The transverse strain of AuSn (NiAs type) depends on the strain along [1-100] under uniaxial stress. Using PBE in VASP, we search for the setting that brings it to 0.4 %, within 0.1 %. Calculations can be carried out only at the following settings: -2, -1, +1 and +2 %.

A first calculation is made at -2 %. The result is 0.9 %. It is known that a crystal that is stretched in one direction usually shrinks across it. With the present value too high, the search therefore continues with -1 %, and the result is 0.4 %. The target of 0.4 % is reached at -1 %, with 0.4 %, after two runs in total.